We search 11 crystals of space group Immm that contain tin for a volume per atom of 20.3 Å³ within 0.6 Å³, running PBE in VASP on one candidate after another. The following table gives the mean atomic mass of every candidate.

```json
[
  {"candidate": "SiGeSn2O8", "mean atomic mass (u)": 39},
  {"candidate": "Tb6Co2Sn", "mean atomic mass (u)": 132},
  {"candidate": "Si2GeSnO8", "mean atomic mass (u)": 31},
  {"candidate": "Tm6Ni2Sn", "mean atomic mass (u)": 139},
  {"candidate": "Ho3Mn4Sn4", "mean atomic mass (u)": 108},
  {"candidate": "Sc6Fe2Sn", "mean atomic mass (u)": 56},
  {"candidate": "Pr2Tm4Co2Sn", "mean atomic mass (u)": 133},
  {"candidate": "Hf2SnSe6", "mean atomic mass (u)": 106},
  {"candidate": "Y6MnCoSn", "mean atomic mass (u)": 85},
  {"candidate": "Dy3Co4Sn4", "mean atomic mass (u)": 109},
  {"candidate": "Ge3SnO8", "mean atomic mass (u)": 39}
]
```

For crystals of space group Immm that contain tin, earlier results link a higher mean atomic mass to a larger volume per atom in most cases, and the search follows this trend. Starting with Si2GeSnO8, we obtain 9.6 Å³. The result falls short of the target. We move to a higher mean atomic mass and take Hf2SnSe6 (106 u), which yields 24.6 Å³. The straight line through the two latest results hits the target near a mean atomic mass of 84 u. Y6MnCoSn, at 85 u, is the nearest remaining choice and returns 25.7 Å³. The value for Y6MnCoSn goes the wrong way despite its mean atomic mass. The rule of thumb has limits, and the search carries on. To bring the value down, we pick a crystal with a lower mean atomic mass, Sc6Fe2Sn at 56 u. It gives 20.5 Å³. This crystal satisfies the target of 20.3 Å³ within the tolerance, and the search closes after four runs.